PET-MAD-S 1.6 calculations in UPET are used to find at which strain along [001] under uniaxial stress the volume per atom of Ga3InSb4 (Pm) equals 29.66 Å³, within 0.04 Å³. Calculations can be carried out only at the following settings: -4.5, -3, -1.5 and 0 %.

The search starts at 0 %, which gives 30.42 Å³. At this stage the value is too high. Given that stretching a crystal usually gives it more volume, -1.5 % is the setting to try next, and it gives 30.17 Å³.

A straight line through the last two runs reaches the target at about -4.6 %. The nearest available setting is -4.5 %, which gives 29.68 Å³. The search is complete, since this value is within the tolerance.